Which of these 9 crystals with the rock-salt structure has a shear modulus of 5.13 GPa, to within 1.00 GPa? To find out, we calculate the shear modulus for one candidate at a time, using PET-MAD-S 1.6 in UPET 0.3.1. Before we begin, it helps to look at the mean nearest-neighbour distance of each candidate. The values come from earlier calculations and are shown below.

```json
[
  {"candidate": "TlI", "mean nearest-neighbour distance (Å)": 3.520},
  {"candidate": "TiSi", "mean nearest-neighbour distance (Å)": 2.528},
  {"candidate": "ZrAs", "mean nearest-neighbour distance (Å)": 2.733},
  {"candidate": "GaAs", "mean nearest-neighbour distance (Å)": 2.662},
  {"candidate": "TiGe", "mean nearest-neighbour distance (Å)": 2.577},
  {"candidate": "TaN", "mean nearest-neighbour distance (Å)": 2.197},
  {"candidate": "YAs", "mean nearest-neighbour distance (Å)": 2.910},
  {"candidate": "TiC", "mean nearest-neighbour distance (Å)": 2.172},
  {"candidate": "LaBi", "mean nearest-neighbour distance (Å)": 3.328}
]
```

Earlier calculations on crystals with the rock-salt structure show a trend that guides our choice: crystals of this kind with a larger mean nearest-neighbour distance mostly have a lower shear modulus.

To begin, we calculate TaN and obtain a shear modulus of 59.06 GPa.

To bring the value down, a crystal with a larger mean nearest-neighbour distance is needed. GaAs, with a mean nearest-neighbour distance of 2.662 Å, gives 35.39 GPa.

The last two results define a straight line, and that line meets the target at a mean nearest-neighbour distance of about 3.256 Å. Of the remaining candidates, LaBi, with 3.328 Å, is the best match. It gives 23.10 GPa.

Since the value exceeds the target, the next candidate should have a larger mean nearest-neighbour distance. The calculation for TlI, whose mean nearest-neighbour distance is 3.520 Å, gives 5.02 GPa.

That is within the tolerance, which means we have found the crystal we wanted.